The task: find, among 11 crystals that contain aluminium, a crystal whose effective hole mass comes within 0.02 mₑ of 0.40 mₑ. SIESTA computes one candidate after the other with PBE.

Earlier work has calculated the minimum direct gap for all candidates. The table lists them.

```
candidate	minimum direct gap (eV)
NbAlO4 (I4_1/a)	2.9
Al2GaAsP2 (Imm2)	1.6
Al8AsP7 (R3m)	2.2
Al3GaAs3P (Cm)	1.5
ZnAl6SnN8 (Pm)	2.4
Al2GaIn2N5 (C2)	1.4
AlIn5P6 (Pm)	0.9
Sc3AlGaN5 (R3m)	1.6
Al2BAsP2 (Imm2)	1.5
ZnAl2S4 (spinel)	2.5
Al7As6P (Imm2)	1.5
```

Earlier data on crystals that contain aluminium suggest that the minimum direct gap and the effective hole mass rise together: a larger minimum direct gap mostly comes with a larger effective hole mass. The choice of candidates follows this.

1. First up is ZnAl2S4, yielding 0.64 mₑ.
2. Too high. We turn to Al2GaAsP2, whose minimum direct gap is smaller at 1.6 eV, and obtain 0.25 mₑ.
3. The result falls short. The next candidate, Al8AsP7, has a larger minimum direct gap of 2.2 eV and yields 0.41 mₑ.

After three runs, Al8AsP7 delivers 0.41 mₑ and meets the target.